Which of 16 crystals of four elements has a longitudinal speed of sound of 4.6 km/s, within 0.2 km/s? The longitudinal speed of sound is calculated for one candidate at a time, with PET-OMat-S in UPET 0.3.1. For all candidates, the mean atomic mass is known in advance:

| candidate | structure | mean atomic mass (u) |
|---|---|---|
| Al2GaIn2N5 | R3m | 42 |
| ZnGaInTe4 | I-4 | 109 |
| MgSc4NiO8 | F-43m | 28 |
| MgCd3SeS3 | P3m1 | 67 |
| Cd2Cu3AgI8 | C2 | 110 |
| Sc2AlIn2N5 | C2/m | 42 |
| Li2La2Si2Pb | Cmc2_1 | 79 |
| TaCr2CN2 | P3m1 | 54 |
| CuAgIrRu | P4mm | 116 |
| LaAlAu3Si | P2/m | 131 |
| Pd2PtWSi4 | Pm | 88 |
| Zr2Hf4C5N | Cm | 81 |
| AlGaSbAs | Cm | 73 |
| Pb8TeSe3S4 | Pm | 134 |
| In6SbAsP4 | Pm | 84 |
| CoPt6IrSi8 | Cm | 103 |

Earlier results for crystals of four elements show that those with a higher mean atomic mass mostly have a lower longitudinal speed of sound. This guides the choice of the next candidate.

We begin with Zr2Hf4C5N, which gives 6.6 km/s. Since the value lies above the target, CuAgIrRu follows, with its higher mean atomic mass of 116 u. It yields 4.6 km/s. With this value the target of 4.6 km/s is met within the tolerance, and this crystal is taken as the one sought.